Question: at what biaxial strain in the (010) plane is the in-plane stress of AlIn2SbAs2 (Imm2) equal to -2.45 GPa, within 0.20 GPa? Method: PET-OMat-S calculations with UPET 0.3.1. Keep in mind that runs can be done at -2.4, -1.2, +1.2 and +2.4 % and nowhere in between.

The search begins at +1.2 %, which gives 1.15 GPa. The current value is too high. Since more stretching needs more tensile stress, we choose -2.4 %, and the result is -2.40 GPa. That is close enough to the target of -2.45 GPa, and we are done after two runs.